Task: find the strain along [001] under uniaxial stress at which PbTe (rock salt) has a mean nearest-neighbour distance of 3.21 Å, within 0.01 Å. The runs use r2SCAN in GPAW 26.7.0. The choice of setting is limited to -1.5, -1, -0.5 and 0 %.

First run: 0 %. Result: 3.26 Å. The current value is too high. Physics tells us that stretching a crystal usually moves its atoms apart. This points to -0.5 %, which gives 3.24 Å. The direction was right, but the step was too short. So we go on to -1 %. The result is 3.23 Å. The last step went the right way, but not far enough. The next run is at -1.5 %, further on. It gives 3.21 Å. This is within the tolerance. The search ends.